### Finding a crystal with a chosen substitution energy among antimony-doped crystals that contain tin

Consider 11 antimony-doped crystals that contain tin. Using r2SCAN in VASP, we calculate the substitution energy candidate by candidate until one reaches 0.824 eV within 0.200 eV.

The table below lists, for each candidate, the distance to the site's neighbours obtained in earlier calculations.

| candidate | crystal structure | defect | mean distance to neighbours (Å) |
|---|---|---|---|
| MgCu4Sn | F-43m | Sb-doped, cell of 24 atoms | 2.952 |
| Pd5SnP | P4/mmm | Sb-doped, cell of 28 atoms | 2.859 |
| SiGeSn2O8 | Cmmm | Sb-doped, cell of 48 atoms | 2.041 |
| SiGe2SnO8 | Imm2 | Sb-doped, cell of 36 atoms | 2.038 |
| Hf2Sn2TeS7 | Cm | Sb-doped, cell of 24 atoms | 2.618 |
| Sn3PbTe4 | Cmmm | Sb-doped, cell of 32 atoms | 3.103 |
| Si5Ge2Sn | P3m1 | Sb-doped, cell of 32 atoms | 2.602 |
| HfNiSn | half-Heusler | Sb-doped, cell of 24 atoms | 2.610 |
| Si2SnN4 | Pm | Sb-doped, cell of 28 atoms | 2.029 |
| ZrNi4Sn | F-43m | Sb-doped, cell of 24 atoms | 2.895 |
| AuSnBi | P3m1 | Sb-doped, cell of 27 atoms | 2.738 |

Earlier results for antimony-doped crystals that contain tin show that distance to the site's neighbours and substitution energy mostly move in opposite directions, so that a larger distance to the site's neighbours tends to go with a smaller value of substitution energy. We use this to guide the choice among the candidates.

The first candidate is Sb-doped HfNiSn, and its substitution energy comes out as -0.050 eV.

That falls short, so we pick a candidate with a smaller distance to the site's neighbours, namely Sb-doped Si5Ge2Sn (2.602 Å), which yields 0.879 eV.

With this result the search ends, since the crystal matches the target of 0.824 eV.